For TaCrN (P4/nmm), the share of Cr replaced by Ru that brings the volume per atom to 11.2 Å³ within 0.1 Å³ was sought through calculations with PET-OMat-S in UPET. The settings available for the runs are limited to 0, 25, 50, 75 and 100 %.

At 100 %, the first calculation yielded 12.2 Å³.

With the first run placed at the end of the range and its value found to be too high, the settings on one side were excluded. The calculation at 50 % followed and gave 11.7 Å³.

The change was in the correct direction but insufficient. A run at 25 %, further along, gave 11.5 Å³.

Continuing in the same direction, a run was made at 0 %, which yielded 11.2 Å³.

The value agrees with the target of 11.2 Å³ within the tolerance, and the search was therefore stopped after four runs.

A complete list of the runs, arranged in order of execution, is given in the following table.

```
share replaced (%)  volume per atom (Å³)
100                                 12.2
50                                  11.7
25                                  11.5
0                                   11.2
```